# Adjusting share of Hf replaced by Nb to bring HfC (rock salt) to a target mean nearest-neighbour distance

Target for HfC (rock salt): a mean nearest-neighbour distance of 2.241 Å, within 0.004 Å. I vary the share of Hf replaced by Nb and calculate each setting with PBEsol in Quantum ESPRESSO 7.5. My calculations are restricted to 0, 25, 50, 75 and 100 %, so the answer has to come from those runs.

First run at 50 %: 2.253 Å. The value is above the target, but one point is not enough to know which way to go. At 100 % I get 2.223 Å. Taking the last two points as a straight line puts the target at roughly 70 %, so I go to 75 %, the nearest setting. It gives 2.242 Å. Close enough to 2.241 Å. I stop the search after three runs.